This example shows how to search for the share of Na replaced by K that brings the band gap of Na6MnCl8 (Fm-3m) to 2.358 eV, within 0.001 eV. Each run is a PBEsol calculation in the unnamed code. We are limited to a fixed set of settings here, namely 0, 33.3, 66.7, 83.3 and 100 %, so no other values can be chosen.

At 100 %, the first run comes out at 2.548 eV. Our first run sat at one end of the range of settings, and the value it gave was too high. The only way forward is towards the other end, so we try 83.3 % next and obtain 2.488 eV. If we draw a straight line through the last two results, it meets the target at roughly 47 %. We therefore run at 33.3 %, the closest available setting, and get 2.358 eV. This is within the tolerance, so the search ends here.